The task is to find the biaxial strain in the (0001) plane at which ScZn2Al3O8 (R-3m) has a volume per atom of 10.309 Å³, allowing a deviation of 0.020 Å³. To do so, we perform calculations with PBEsol in GPAW. The calculations can be carried out only at the following settings: -0.8, 0, +0.8 and +1.6 %.

Our starting point is 0 %, which gives 10.074 Å³.

The value so far is too low. We know that stretching a crystal usually gives it more volume, so the next setting to try is +1.6 %. It gives 10.301 Å³.

The result meets the target of 10.309 Å³ within the tolerance, and no further runs are needed.